The question considered here is which biaxial strain in the (0001) plane gives AlBiO3 (R3c) an in-plane stress of 3.753 GPa, to within 0.800 GPa. It is answered with PBEsol calculations carried out in ABINIT. The set of settings at which calculations were possible is limited to -2, -1, +1 and +2 %.

The first calculation, at −1 %, gives −4.241 GPa. At this stage the result is too low. It is known that more stretching needs more tensile stress, and the search therefore moves to +2 %. This setting gives 7.569 GPa.

A linear estimate from the last two runs places the target near +1.0 %. The closest setting that can be used is +1 %, and there the value is 3.930 GPa. The result is therefore within the tolerance, and the search concludes.